Goal: a minimum direct gap of 7.028 eV for Si3GeO8 (Immm), within 0.020 eV, set by pressure. All runs are PBE0@PBE calculations in GPAW 26.7.0. Before the calculations, each structure was relaxed with PBEsol. The answer must come from runs at 0, 2, 4, 6 and 8 GPa, since these are the only settings that can be computed.

At 0 GPa, the result is 6.660 eV. The opening run at the end of the available range fell short of the target. With one side excluded, 2 GPa is tried next. It gives 6.757 eV.

From a straight line through the last two points, the target lies near 7.6 GPa. At 8 GPa, the nearest setting, the result is 7.033 eV. This is close enough to 7.028 eV. The search is complete.